## Finding the pressure that gives LuTaO4 (P-4m2) a target lattice parameter c

Target: a lattice parameter c of 5.3394 Å for LuTaO4 (P-4m2), within 0.0040 Å. The pressure is varied in optB88-vdW runs with CP2K. Settings are limited to 0, 1.5, 3, 4.5 and 6 GPa.

At 3 GPa, the first run gives 5.2976 Å. Pressure usually shortens the lattice parameters. With the current value too low, the next setting is 1.5 GPa, which yields 5.3220 Å. A straight line through the last two runs reaches the target at about 0.4 GPa. The nearest available setting, 0 GPa, gives 5.3421 Å. The target, 5.3394 Å, is reached within tolerance, so the search ends here after three runs.